Among 13 films with (001) faces, we look for one whose electron affinity comes to 1.42 eV within 0.20 eV, calculating the electron affinity with PBEsol in VASP for one candidate after another.

The table below gives the band gap of every candidate, taken from earlier calculations.

| candidate | crystal structure | film | band gap (eV) |
|---|---|---|---|
| Ta2ZnO6(001) | P4_2/mnm | 13.7 Å | 2.458 |
| SrH2(001) | – | 14 Å, H at the surface | 2.859 |
| TaAlO4(001) | P2/c | 4.9 Å | 2.684 |
| CdSnO3(001) | Pnma | 5.5 Å | 0.953 |
| Ba2SnO4(001) | I4/mmm | 13.3 Å | 2.479 |
| PtI2(001) | P2_1/c | 13.6 Å | 0.598 |
| Ca2VN3(001) | C2/c | 17.2 Å | 1.555 |
| Cu2S(001) | P4_32_12 | 10.4 Å | 1.047 |
| KH(001) | – | 11 Å, K at the surface | 3.116 |
| YCrO3(001) | Pnma | 10.4 Å | 0.431 |
| ZrSeO(001) | P2_13 | 11.6 Å | 1.425 |
| LiScTe4(001) | P2_1/c | 7.0 Å | 0.570 |
| LiInO2(001) | I4_1/amd | 7.0 Å | 0.938 |

Earlier results for films with (001) faces show that those with a larger band gap mostly have a smaller electron affinity. This guides the choice among the candidates.

For the first candidate, TaAlO4(001), the electron affinity is found to be 4.12 eV. Being too high, this points towards a larger band gap. The candidate KH(001), with a band gap of 3.116 eV, gives 0.71 eV. A linear estimate through the last two points gives a band gap of about 3.026 eV for the target. The remaining candidate closest to this is SrH2(001), with 2.859 eV, and the calculation gives 1.32 eV. The value lies within the tolerance, so this is the crystal the search was meant to find.